A wanted band gap and where to find it among films that contain magnesium

Using r2SCAN in the unnamed plane-wave code, we calculate the band gap of 11 films that contain magnesium one at a time until we find one that reaches 1.31 eV within 0.10 eV. Earlier calculations provide the mean nearest-neighbour distance for each of the candidates, and we collect these values in the table that follows.

```
candidate           crystal structure                    film  mean nearest-neighbour distance (Å)
MgHgS2(110)                    P4/mmm                  13.6 Å                                 2.64
MgCdHg3S5(100)                   Imm2                   8.3 Å                                 2.47
Mg2SnO4(100)                     Pbam                  13.0 Å                                 1.99
Li2MgZrO4(100)                  I-4m2                   6.3 Å                                 2.04
Mg3Cu20Hg2P10(001)                  –  9 Å, Hg at the surface                                 2.30
Mg5Zn5Te6S4(110)                    –  11 Å, S at the surface                                 2.49
MgO(11-20)                   wurtzite                   9.9 Å                                 1.93
MgCd2O3(11-20)                   P3m1                   8.7 Å                                 2.03
MgBi2O6(100)                 P4_2/mnm                   4.9 Å                                 2.03
Mg2Si(311)               antifluorite                  22.9 Å                                 2.67
Mg3Zn2O5(010)                    Immm                   4.3 Å                                 2.10
```

Earlier results for films that contain magnesium show that those with a larger mean nearest-neighbour distance mostly have a smaller band gap, and this guides our choice among the candidates.

The search opens with Mg3Cu20Hg2P10(001), whose calculated band gap is 0.00 eV.

Since the value is too low, the search turns to a smaller mean nearest-neighbour distance, choosing MgCd2O3(11-20) (2.03 Å). It gives 1.27 eV.

Since this is within the tolerance of the target, this crystal is the one we were looking for.